Goal: find the biaxial strain in the (0001) plane at which ScAlN2 (R-3m) has an isotopically pure lattice thermal conductivity at 300 K of 32.90 W/(m K), give or take 0.70 W/(m K). Method: PBEsol in Quantum ESPRESSO. For this check, the available settings are -1.6, -0.8, 0, +0.8 and +1.6 %, so the answer has to come from one of those.

Starting at 0 % gives 26.11 W/(m K). The value is below the target, but one run says nothing about the slope. A second run at -0.8 % gives 29.48 W/(m K). A straight line through the last two runs reaches the target at about -1.61 %. The nearest available setting is -1.6 %, which gives 33.16 W/(m K). This one is inside the tolerance, and the search ends with three runs.